### Finding a suitable Fermi velocity among crystals that contain palladium

Here the question is which of 10 crystals that contain palladium reaches a Fermi velocity of 8.256 ×10⁵ m/s, within 0.100 ×10⁵ m/s. The candidates are calculated with LDA in FLEUR, one at a time. The crystal structures were relaxed beforehand with PBE, a different method from the one used for these values. Each candidate's mean atomic mass is known in advance. The values are as follows.

| candidate | mean atomic mass (u) |
|---|---|
| Fe2PdPt (P4mm) | 103.30 |
| CoPd (R-3m) | 82.68 |
| Fe2Pd (P-3m1) | 72.70 |
| Pd2TeSe (P-6m2) | 104.85 |
| Ni3Pd (I4/mmm) | 70.62 |
| HfPdWSi (Pmmm) | 124.21 |
| CoPdPt (P3m1) | 120.14 |
| PdBi (NiAs type) | 157.70 |
| TaPd3 (I4/mmm) | 125.05 |
| Co2PdPt (Cmmm) | 104.84 |

The choice is guided by earlier results for crystals that contain palladium. In these, a higher mean atomic mass mostly comes with a higher Fermi velocity.

1. The search starts with Pd2TeSe, which gives 5.010 ×10⁵ m/s.
2. That is too low, so the next candidate should have a higher mean atomic mass: PdBi, at 157.70 u. It gives 8.216 ×10⁵ m/s.

That is close enough to 8.256 ×10⁵ m/s, and the search ends with this crystal.